### Which of the crystals of space group I4_1md has the wanted transverse speed of sound: work so far

Which of the 14 crystals of space group I4_1md reaches a transverse speed of sound of 3.89 km/s, within 0.08 km/s? We answer this by calculating candidates one at a time with PET-MAD-S 1.6 in UPET 0.3.1.

We start from the mean nearest-neighbour distance of each candidate, which earlier calculations provide:

```
candidate  mean nearest-neighbour distance (Å)
WP                                       2.453
TaAs                                     2.614
NbN                                      2.224
NaLuSeS                                  2.717
Ga2TeS2                                  2.352
Ga2TeSe2                                 2.456
TaP                                      2.526
MoP                                      2.449
B2TeS2                                   2.013
NbS                                      2.530
In2TeS2                                  2.532
TaSi                                     2.581
LuAgSeS                                  2.712
CaCuAs                                   2.632
```

A useful guide comes from earlier results for crystals of space group I4_1md: where the mean nearest-neighbour distance is larger, the transverse speed of sound is mostly lower. The first candidate is TaSi, and its transverse speed of sound comes out as 3.11 km/s. Since the value is too low, we picked MoP, which has a smaller mean nearest-neighbour distance of 2.449 Å. The result is 3.90 km/s. This crystal meets the target within the tolerance, so no further candidates were needed after two runs.